For Mg2Si (antifluorite), we want to find the share of Mg replaced by Zn at which the volume per atom comes to 20.94 Å³, within 0.20 Å³. We answer this with calculations using BEEF-vdW in VASP. To answer this, we work with a short list of settings: 0, 25, 50, 87.5 and 100 %. No other settings can be used for the runs.

The first run, at 100 %, gives 17.52 Å³.
A value that is too low at an extreme setting narrows the search a good deal: only the settings on one side are left. Following this, we move on to 50 %. The calculation gives 19.15 Å³.
The last step went the right way but not far enough, so the next run is at 25 %, further on. It gives 20.45 Å³.
We are closer now, though not yet there. Continuing the same way to 0 % gives 21.38 Å³.
The search stops here with no match. A straight line between the results for 0 % and 25 % reaches 20.94 Å³ at about 12 %, but those two neighbouring settings are the nearest we can use, and neither result is within the tolerance. The closer one is 0 %, at 21.38 Å³.